Calculations with BLYP, run in SIESTA, are used here to find the biaxial strain in the (0001) plane that brings the mean nearest-neighbour distance of Ca3LiMgB3N6 (R-3m) to 1.7617 Å within 0.0006 Å. The calculations can only be run at a fixed set of settings: 0, +1.2, +2.4 and +3.6 %.

Starting at 0 %, the calculation gives 1.7540 Å. It is well established that stretching a crystal usually moves its atoms apart. Given that the current value is too low, +1.2 % is the natural next choice, and it yields 1.7598 Å. That was a move in the right direction, only too short. A run further on, at +2.4 %, yields 1.7630 Å. Here the search comes up empty. Results for the neighbouring settings +1.2 % and +2.4 % enclose the target of 1.7617 Å, but both miss the tolerance. Closest is +2.4 %, at 1.7630 Å, and a straight line between the two results meets the target near +1.9 %.

All the runs mentioned so far appear in the table below, listed in the order in which they were made.

```
strain (%)  mean nearest-neighbour distance (Å)
0                                        1.7540
1.2                                      1.7598
2.4                                      1.7630
```